Which of 11 crystals of three elements has a maximum zone-centre phonon frequency without LO shift of 349 cm⁻¹, within 20 cm⁻¹? The maximum zone-centre phonon frequency without LO shift is computed one candidate at a time with PET-MAD-S 1.6 in UPET. Here are the candidates with their volume per atom, taken from earlier calculations:

| candidate | structure | volume per atom (Å³) |
|---|---|---|
| AlAgTe2 | I-42d | 30.69 |
| HfTi2N3 | I4/mmm | 10.38 |
| Li4AuF5 | R-3m | 9.27 |
| Zr8CN7 | C2/m | 12.28 |
| Nb5CN4 | R-3m | 10.99 |
| Ti4Cu3Ag | Amm2 | 14.84 |
| Al2GaSb3 | P3m1 | 29.34 |
| LaPtSb | P-6m2 | 25.53 |
| NbAl2Ir | P4/mmm | 15.08 |
| Ga2In3As5 | Imm2 | 26.10 |
| ScTiN2 | R-3m | 10.35 |

The choice uses a trend from earlier results for crystals of three elements: where the volume per atom is larger, the maximum zone-centre phonon frequency without LO shift is mostly lower.

1. I started with Ti4Cu3Ag. Its maximum zone-centre phonon frequency without LO shift comes out as 312 cm⁻¹.
2. As the value fell short of the target, Nb5CN4, whose volume per atom is smaller at 10.99 Å³, was calculated next and gave 621 cm⁻¹.
3. Since the value is too high, the next candidate is Zr8CN7, whose volume per atom is larger (12.28 Å³). Result: 567 cm⁻¹.

Short answer: no hit. If the results so far and the search rule hold, the wanted crystal should have its volume per atom between 12.28 Å³ and 14.84 Å³, and the untried candidates all lie outside that range. Closest result: Ti4Cu3Ag with 312 cm⁻¹.